The question considered here is which of 12 films with (110) faces that contain bismuth reaches a surface energy of 0.806 J/m² to within 0.030 J/m². Calculations in UPET with PET-OMat-S address it, candidate by candidate.

The following table lists the mean nearest-neighbour distance of the candidates, taken from earlier calculations.

| candidate | crystal structure | film | mean nearest-neighbour distance (Å) |
|---|---|---|---|
| SmBi(110) | rock salt | 6.7 Å | 3.1670 |
| NaBi(110) | P4/mmm | 14.4 Å | 3.2970 |
| CePdBi(110) | half-Heusler | 12.1 Å | 2.9034 |
| PbBi(110) | P4/mmm | 10.0 Å | 3.4347 |
| LiPd2Bi(110) | P4/mmm | 9.7 Å | 2.7145 |
| ZrCoBi(110) | half-Heusler | 8.8 Å | 2.5458 |
| Na3Bi(110) | Fm-3m | 5.4 Å | 3.1869 |
| InBi(110) | zinc blende | 19.4 Å | 2.9623 |
| In2Ni3Bi2(110) | C2/m | 7.9 Å | 2.5951 |
| LiMgBi(110) | half-Heusler | 6.9 Å | 2.7793 |
| LaNiBi(110) | half-Heusler | 11.7 Å | 2.7324 |
| HfPdBi(110) | I4mm | 9.6 Å | 2.7860 |

For films with (110) faces that contain bismuth, previous results suggest that the mean nearest-neighbour distance and the surface energy tend to move in opposite directions: those with a larger mean nearest-neighbour distance mostly have a lower surface energy. This serves as a guide in the present search.

As the first candidate, PbBi(110) is calculated, yielding a surface energy of 0.296 J/m². The result is below the target, which points to a crystal with a smaller mean nearest-neighbour distance. For InBi(110), with a mean nearest-neighbour distance of 2.9623 Å, the value obtained is 0.244 J/m². With InBi(110), the result diverged from the target in spite of the rule of thumb, which suggests that more than the mean nearest-neighbour distance is involved. To raise the result, a candidate with a smaller mean nearest-neighbour distance is selected, namely In2Ni3Bi2(110) (2.5951 Å). It yields 0.788 J/m². The result matches the target of 0.806 J/m² within the tolerance, so this crystal is identified as the one sought.